**How to set the pressure so that GeTe (R3m) reaches a chosen basal-plane thermal expansion coefficient at 300 K**

At what pressure does GeTe (R3m) reach a basal-plane thermal expansion coefficient at 300 K of 16.7 ×10⁻⁶/K, to within 0.2 ×10⁻⁶/K? Calculations with PBEsol in VASP 6.6.1 can settle this. Only the following settings are available for the runs: 0, 1.5, 3 and 4.5 GPa.

I started at 4.5 GPa, which gives 12.6 ×10⁻⁶/K.

The first run already used the setting at the end of the range, and the value came out too low. That leaves only the settings on one side to try, so the next run was 3 GPa. It gave 13.9 ×10⁻⁶/K.

The linear estimate through the last two runs is about −0.2 GPa. Running the nearest setting, 0 GPa, gives 16.7 ×10⁻⁶/K.

That meets the target within the tolerance, and the search ends here.